We search among 10 crystals of space group Cm for one with a band gap of 3.035 eV within 0.070 eV, computing one candidate after the other with PBE in GPAW 26.7.0. Before these calculations, r2SCAN relaxes the crystal structures. The candidates and their known mean atomic masses:

\begin{tabular}{lr}
\hline
candidate & mean atomic mass (u) \\
\hline
TaNbW2Si5 & 86.88 \\
GaAlP2 & 39.66 \\
Ge2BiSb3Te8 & 124.31 \\
ZnCd5Se5S & 87.86 \\
Si3Sn2 & 64.33 \\
Tl3AsSe2S & 125.44 \\
Zr2HfTiSi8 & 52.79 \\
Mg5SeS4 & 32.87 \\
AlGaInAsP2 & 58.07 \\
MgGe2SnN4 & 43.04 \\
\hline
\end{tabular}

We let earlier results guide the choice: for crystals of space group Cm, the band gap is mostly smaller where the mean atomic mass is higher.

First we compute GaAlP2 and find a band gap of 1.661 eV.

The result falls short of the target. Next comes Mg5SeS4, whose mean atomic mass is lower at 32.87 u, and it yields 3.018 eV.

This meets the target 3.035 eV, so this crystal is the one we look for. The search ends after two runs.